Which of 13 crystals that contain niobium reaches a density of 11.7 g/cm³? A deviation of up to 0.2 g/cm³ is accepted. The candidates are calculated one after the other, using SevenNet-l3i5 in SevenNet. The candidates and their known mean atomic masses are as follows.

```
candidate   structure  mean atomic mass (u)
La2TaNbO8          C2                  56.6
NbSbO4           Cmmm                  46.4
Ti3NbAl2C2      P-3m1                  39.3
Ti3NbAl2C2       P3m1                  39.3
Ca3NbAlO7        I4mm                  29.3
Nb2WCN2          Imm2                  68.3
Sc2TaNbO8          P1                  41.0
NaNbSb2O6        P4mm                  45.5
HfNbNO3          P2_1                  55.6
HfNb2V2N5        I4mm                  53.6
NbSb2            C2/m                 112.1
Ta2Nb4HgSn         Pm                 131.6
Cs2TaNbO6        Pmm2                  63.6
```

Among crystals that contain niobium, a higher mean atomic mass mostly goes with a higher density. Earlier results show this. The search uses it as a guide.

The search starts with Ti3NbAl2C2 (P3m1). The calculated density is 4.6 g/cm³. Since the value is too low, Ta2Nb4HgSn follows. Its mean atomic mass of 131.6 u is higher. The calculation gives 11.6 g/cm³. This crystal is the one sought. The search ends after two runs.